## Finding the biaxial strain in the (001) plane at which Ca2H2BrCl (P4mm) reaches a chosen band gap

Using ABINIT 10.8.3 with G0W0@PBE, several runs were made to find the biaxial strain in the (001) plane at which Ca2H2BrCl (P4mm) has a band gap of 6.19 eV, allowing a difference of 0.01 eV. Before these calculations, the crystal structures were relaxed with PBE+D3(BJ), which is another method. Only a fixed set of settings is available for the runs, namely -3, -2, -1 and 0 %.

A first run is made at 0 %, and it gives 6.30 eV. Since the first result was too high and it came from the setting at the very end of the range, the search had to move in the only direction left. This led to -1 %, which gave 6.25 eV. A straight line through the last two runs reaches the target at about -2.2 %. The nearest setting available is -2 %, which gives 6.23 eV. Since the last step was in the right direction but too small, the next run is made at -3 %. The value there is 6.19 eV. This result is close enough to the target of 6.19 eV, and the search stops after four runs.